### Finding the biaxial strain in the (001) plane that gives C (diamond) a target in-plane stress

For C (diamond), I want the biaxial strain in the (001) plane that puts the in-plane stress at 9.7 GPa, within 2.0 GPa. The runs use SevenNet-l3i5 in SevenNet. Runs were possible only at -2.4, -1.2, +1.2 and +2.4 %, so the answer is limited to these settings.

My first run is at +2.4 % and yields 21.0 GPa. The value so far is too high. Since more stretching needs more tensile stress, I moved to -1.2 %, which gave -11.0 GPa. A linear estimate gives about +1.1 %. The nearest setting to that is +1.2 %, where the result is 10.6 GPa. This result is within the tolerance, which ends the search after three runs.